The question is which shear strain between [100] and [001] gives SiO2 (rutile) a mean nearest-neighbour distance of 1.7320 Å, within 0.0010 Å. Runs at several settings with BKS in LAMMPS 22 Jul 2025 answer it. For reference, the available settings are 0, +1.2, +2.4 and +3.6 %, and no others.

We begin at 0 %, which gives 1.7543 Å.

A value above the target at the outermost setting leaves settings on one side only. The next, +1.2 %, yields 1.7467 Å.

From the last two runs, a linear estimate gives roughly +3.5 %. The next run is at +3.6 %, the nearest available setting, with a result of 1.7320 Å.

That is close enough to the target of 1.7320 Å, and the search stops here.